Which of the 10 crystals that contain selenium has a minimum direct gap of 0.29 eV? A result within 0.04 eV is accepted, and the minimum direct gap is obtained for each candidate separately from r2SCAN calculations in VASP. Prior to these calculations, each crystal structure was relaxed with PBE+D3(BJ). The mean atomic mass of each candidate is already known and is listed below.

| candidate | mean atomic mass (u) |
|---|---|
| MoTeSe (P-6m2) | 101 |
| GaSe (P6_3/mmc) | 74 |
| Mo2Se3S (P-3m1) | 77 |
| Ga4TeSe2S (P3m1) | 75 |
| Bi4Te4SeS (C2/m) | 146 |
| BiSb3Te2Se4 (Pm) | 115 |
| SbSeS (C2/m) | 78 |
| ScBiTeSe2 (R3m) | 108 |
| WMo3Se5S3 (P3m1) | 80 |
| Al4Te2SeS (P3m1) | 59 |

The selection is guided by earlier results for crystals that contain selenium, in which a higher mean atomic mass mostly accompanies a smaller minimum direct gap.

The first candidate is BiSb3Te2Se4, and its minimum direct gap is found to be 0.46 eV. The value lies above the target. A candidate with a higher mean atomic mass is therefore needed, and Bi4Te4SeS, with 146 u, is calculated, giving 0.31 eV. Since the target of 0.29 eV is met within the tolerance, this crystal is taken as the answer.